At which strain along [1-100] under uniaxial stress does the transverse strain of Ti3Co3Si2Ge (P-6) reach −0.8 %, within 0.1 %? Calculations with LDA in VASP answer this. A run can be set up at -2.4, -1.2, +1.2 and +2.4 %, but not at any other setting.

At −2.4 %, the first value is 0.7 %. The current result is too high, and a crystal that is stretched in one direction usually shrinks across it. The search therefore continues with −1.2 %, which gives 0.4 %. By a linear estimate from the last two runs, the target lies at about +3.6 %. The next run uses the nearest setting, +2.4 %, and gives −0.7 %. This is within the tolerance. The search is complete.